# Searching over the share of Cr replaced by W for a wanted transverse speed of sound of Cr (bcc)

Which share of Cr replaced by W gives Cr (bcc) a transverse speed of sound of 4.17 km/s? A result within 0.07 km/s counts as a hit. Runs are made with PBEsol in Quantum ESPRESSO 7.5. The calculations can be done only at 0, 25, 50, 75 and 100 %.

We begin with 25 %. This gives 3.38 km/s. The value falls short of the target. A second run is needed to see the trend. At 75 % we get 2.90 km/s.

The last step went the wrong way. So the next run is at 0 %, on the other side. It gives 4.15 km/s. The value lies within the tolerance. We stop after three runs.